Which of 8 crystals of space group Amm2 has a Debye temperature of 219.07 K, within 20.00 K? We calculate the Debye temperature one candidate at a time with GFN1-xTB in tblite 0.8.0. The following table collects the mean atomic mass, which is known in advance for all candidates.

\begin{tabular}{lr}
\hline
candidate & mean atomic mass (u) \\
\hline
SiGe6Pb & 84 \\
B2PN & 17 \\
In3TlAs3P & 101 \\
B4SbP3 & 32 \\
Al4As3P & 45 \\
ZrSi3C4 & 28 \\
Si5Ge2Sn & 51 \\
TaSi3Ge4 & 69 \\
\hline
\end{tabular}

Among crystals of space group Amm2, a higher mean atomic mass has mostly gone with a lower Debye temperature in earlier results, which helped direct the search.

The first candidate is ZrSi3C4, whose Debye temperature comes out as 621.43 K. This is too high, so a crystal with a higher mean atomic mass comes next: TaSi3Ge4, whose mean atomic mass is 69 u. It gives 228.00 K. That places it within the tolerance, and the search concludes after two runs.